The question addressed here is what pressure gives Ba2N (R-3m) a basal-plane product of resistivity and mean free path of 24.811 ×10⁻¹⁶ Ω m², allowing a deviation of 0.200 ×10⁻¹⁶ Ω m². It is answered by calculations with r2SCAN in VASP. Calculations are available only at 0, 0.5, 1 and 2 GPa.

The value obtained at 0.5 GPa, the starting point, is 25.970 ×10⁻¹⁶ Ω m².
The value is too high. To establish which way to move, a further run is made at 2 GPa, with the result 24.466 ×10⁻¹⁶ Ω m².
As 0.5 GPa and 2 GPa enclose the target, the search continues at 1 GPa, where the value is 25.322 ×10⁻¹⁶ Ω m².
The search ends without a setting that satisfies the tolerance. The target, 24.811 ×10⁻¹⁶ Ω m², falls between the results for the adjacent settings 1 GPa and 2 GPa. Of these, 2 GPa comes closest, giving 24.466 ×10⁻¹⁶ Ω m². Interpolating linearly, the target would be reached at approximately 1.60 GPa.